Calculations with optB88-vdW in SIESTA are performed on one candidate at a time to find which of 13 crystals that contain zirconium has a density of 10.40 g/cm³, within 0.20 g/cm³. The following table gives the mean atomic mass of every candidate, which is known in advance.

```
candidate           mean atomic mass (u)
Zr6PC2N (R3)                       61.63
ZrCl4 (P2/c)                       46.60
ZrSeS (P3m1)                       67.42
SrZr2PbO6 (P4/mmm)                 57.33
ZrHf2C3 (I4/mmm)                   80.71
ZrS2 (fluorite)                    51.78
ZrC (zinc blende)                  51.62
ZrSe2 (fluorite)                   83.06
Zr2Ni (I4/mcm)                     80.38
ZrTiS4 (P-3m1)                     44.56
Zr2HfMoC4 (Cm)                     63.12
KLaZr2O6 (P4/mmm)                  45.64
ZrHfSeS3 (P3m1)                    74.14
```

Earlier results for crystals that contain zirconium show that those with a higher mean atomic mass mostly have a higher density. This trend was used to guide the choice of candidates.

1. The first candidate is ZrS2, for which a density of 4.18 g/cm³ is obtained.
2. The result lies below the target. Accordingly, ZrHf2C3, whose mean atomic mass of 80.71 u is higher, is calculated next and gives 10.49 g/cm³.

The target of 10.40 g/cm³ is reached within the tolerance, and the search was completed after two runs with this crystal.